This search looks among 13 crystals of three elements for one whose maximum zone-centre phonon frequency without LO shift equals 270 cm⁻¹, within 20 cm⁻¹. Candidates are calculated one after the other with PET-OMat-S in UPET.

The candidates are listed below together with their mean atomic mass, which does not need to be calculated.

\begin{tabular}{lr}
\hline
candidate & mean atomic mass (u) \\
\hline
Mn5Ni2Pt3 (P4/mmm) & 97.73 \\
ZnNiGe2 (P-3m1) & 67.33 \\
Rb2PtSi2 (P-3m1) & 84.44 \\
BaLi4N2 (I4\_1/amd) & 27.59 \\
Y3TiO6 (P-62m) & 41.06 \\
Ti4CN2 (I4/mmm) & 33.07 \\
V3Al3N8 (P-6) & 24.70 \\
In6AsP5 (Pmm2) & 76.56 \\
RbZn4As3 (P4/mmm) & 71.47 \\
Co2NiIr (R-3m) & 92.19 \\
Li2CuCl3 (P-3m1) & 30.63 \\
In3NiAg (P3m1) & 102.20 \\
Y2MgS4 (P-6m2) & 47.19 \\
\hline
\end{tabular}

For crystals of three elements, earlier results indicate that the maximum zone-centre phonon frequency without LO shift is mostly lower where the mean atomic mass is higher. The search uses this to decide which candidate to try.

Starting with Rb2PtSi2, the calculated maximum zone-centre phonon frequency without LO shift is 650 cm⁻¹. The last result exceeds the target, so In3NiAg is calculated next, with a higher mean atomic mass of 102.20 u. It gives 189 cm⁻¹. From the last two points, a straight line predicts a mean atomic mass of roughly 99.08 u. The nearest remaining crystal is Mn5Ni2Pt3, with 97.73 u. It yields 245 cm⁻¹. Since the value is too low, a candidate with a lower mean atomic mass is chosen next. This is Co2NiIr, whose mean atomic mass is 92.19 u, and its result is 263 cm⁻¹. The search is complete after four runs, because this crystal matches the target within the tolerance.